## Density of MnSi (P2_13) as a function of strain along [110] under uniaxial stress

This section describes a search for the strain along [110] under uniaxial stress that brings the density of MnSi (P2_13) to 5.920 g/cm³, within a tolerance of 0.008 g/cm³. All runs used MACE-MPA-0 in MACE. The setting can take only the values -2.4, -1.2, 0, +1.2 and +2.4 %, and no other values were available for the calculations.

We started at 0 %, which gives 5.859 g/cm³.

Our value is too low. We know that stretching a crystal usually lowers its density, so the next setting to try is -1.2 %, and it yields 5.899 g/cm³.

Moving in the same direction, but further, to -2.4 %, gives 5.939 g/cm³.

Settings -2.4 % and -1.2 % are adjacent, and their results enclose the target of 5.920 g/cm³. Neither is close enough, however. The best available choice is -2.4 %, which gives 5.939 g/cm³. Drawing a straight line between the two results, one would expect the target near -1.8 %.